## Adjustment of the longitudinal speed of sound of CdTe (zinc blende) by variation of the share of Te replaced by S

For CdTe (zinc blende), the share of Te replaced by S is to be found at which the longitudinal speed of sound comes to 3.88 km/s, with a tolerance of 0.05 km/s. The runs are done with PBEsol in VASP. Runs may be carried out at 0, 25, 50, 75 and 100 %, and at no other settings.

At 100 %, a value of 4.20 km/s is found in the first run. Too high a value was returned by the first run, made at an extreme setting. This left settings on a single side, of which 50 % was taken next. It gave 3.58 km/s. A straight line through the last two runs reaches the target at about 74 %. The nearest available setting, 75 %, gives 3.86 km/s. Since the tolerance is satisfied, the search stops at this point, after three runs.